The pressure at which the Grüneisen parameter of InAg3 (Cu3Au type) reaches 2.428, within 0.010, was determined from PBEsol calculations performed with VASP 6.6.1. The search is limited to the values 0, 2.5, 5 and 7.5 GPa, at which calculations can be performed.

At 0 GPa, a value of 2.709 was obtained. The first run sat at the edge of the available settings and exceeded the target. The search therefore moved inward to 2.5 GPa, where the result was 2.596. A further step in the same direction was taken to 7.5 GPa, because the previous one had fallen short. This gave 2.423. The deviation from the target of 2.428 is smaller than the tolerance, and the search was stopped at this point. Interpolation between the runs places a value of exactly 2.428 at about 7.36 GPa.